For SiC (P6_3mc), we look for the biaxial strain in the (0001) plane that brings the effective hole mass to 0.613 mₑ, within 0.001 mₑ. Each run uses PBE in VASP 6.6.1. Here the calculations cover 0, +0.5, +1 and +1.5 % and no other settings.

We begin with 0 %, which gives 0.616 mₑ. Starting at an end of the range, we get a value that is too high. That leaves one direction to search in. +1 % comes next and gives 0.610 mₑ. We take a linear estimate through the last two runs: about +0.50 %. The nearest available setting, +0.5 %, gives 0.613 mₑ. Close enough: the result sits within the tolerance, so the search ends here.